## Reaching a set minimum optical phonon frequency in Se (P3_121) by varying the biaxial strain in the (0001) plane

The question is which biaxial strain in the (0001) plane gives Se (P3_121) a minimum optical phonon frequency of 116.1 cm⁻¹, to within 0.3 cm⁻¹. I answered it with PET-OMat-S+D3(BJ) calculations in UPET. Runs are only available at -3, -1.5, 0, +1.5 and +3 %.

The first run, at 0 %, gives 114.3 cm⁻¹.
Too low. With one point the direction is unclear, so a second run at −1.5 % gives 116.2 cm⁻¹.
116.2 cm⁻¹ at −1.5 % is close enough to 116.1 cm⁻¹. That took two runs.
Interpolated, the exact value 116.1 cm⁻¹ falls at about −1.42 %.